# Selection of a crystal from crystals of space group C2/m by its formation energy

The question is which of 10 crystals of space group C2/m has a formation energy of -3.320 eV/atom, within 0.080 eV/atom. The formation energy is calculated with SevenNet-0+D3(BJ) in SevenNet 0.13.0, one candidate at a time.

The following table gives the mean nearest-neighbour distance of the candidates. These values come from earlier calculations.

```
candidate	mean nearest-neighbour distance (Å)
ScAl2Cu3O6	1.8852
Sr2HfSnO6	2.1602
Sr2ZrSnO6	2.1654
Mo2Se3S	2.4703
HfTi2SiO8	1.8693
ZnCdBr4	2.6689
ScAlO3	1.8330
HfSiSn2O8	1.9124
Sr2TaInO6	2.1122
Sr2TiSnO6	2.0886
```

Guide for the search: earlier results for crystals of space group C2/m. In these, the formation energy is mostly higher where the mean nearest-neighbour distance is larger. The first candidate is Sr2HfSnO6. Its formation energy comes out as -2.970 eV/atom. The last result is too high. A crystal with a smaller mean nearest-neighbour distance is next. This is Sr2TiSnO6, with a mean nearest-neighbour distance of 2.0886 Å. It gives -2.830 eV/atom. The rule of thumb fails for Sr2TiSnO6. Its result lies further from the target. Other factors besides the mean nearest-neighbour distance matter. Since the value is too high, HfSiSn2O8 follows. Its mean nearest-neighbour distance of 1.9124 Å is smaller. The calculation gives -2.420 eV/atom. HfSiSn2O8 did not bring the result closer. The mean nearest-neighbour distance is only a rough guide. Since the value is too high, ScAlO3 follows. Its mean nearest-neighbour distance of 1.8330 Å is smaller. The calculation gives -3.370 eV/atom. The condition is fulfilled by this crystal. No further candidates are examined.